## Matching a required mean nearest-neighbour distance within a set of crystals that contain lead

Among 11 crystals that contain lead, a crystal with a mean nearest-neighbour distance of 2.149 Å, within 0.040 Å, was sought. Candidates were calculated one after another using PBEsol in GPAW. The table below gives the known mean atomic mass of each candidate.

| candidate | mean atomic mass (u) |
|---|---|
| BaNbCrPbO6 (F-43m) | 58.54 |
| SiGePb2O8 (Pmmm) | 53.59 |
| CaPbSb4O12 (P-31m) | 51.46 |
| SrCa2PbO (P4/mmm) | 78.20 |
| Ti4ZnPbC2 (P-6m2) | 61.01 |
| Sn4PbTe4S (I4/mmm) | 122.45 |
| SnPb5TeSe5 (P3m1) | 139.76 |
| Cd2Pb3TeSe4 (Cm) | 128.99 |
| Si7Ge3PbC5 (Pm) | 42.61 |
| Mn6GePb (P-6m2) | 76.18 |
| SrHf2PbO6 (Pmm2) | 74.78 |

Among crystals that contain lead, a higher mean atomic mass had mostly gone with a larger mean nearest-neighbour distance in earlier results, and the choice was guided by this.

1. Mn6GePb was calculated first and gave 2.497 Å.
2. Being too high, the value called for a crystal with a lower mean atomic mass. CaPbSb4O12, at 51.46 u, was chosen and gave 2.051 Å.
3. A straight line through the last two results put the target at a mean atomic mass of about 56.89 u. Of the remaining candidates, BaNbCrPbO6 came nearest, with 58.54 u, and it gave 2.148 Å.

Its result lay close enough to the target of 2.149 Å, so this was the crystal that was looked for.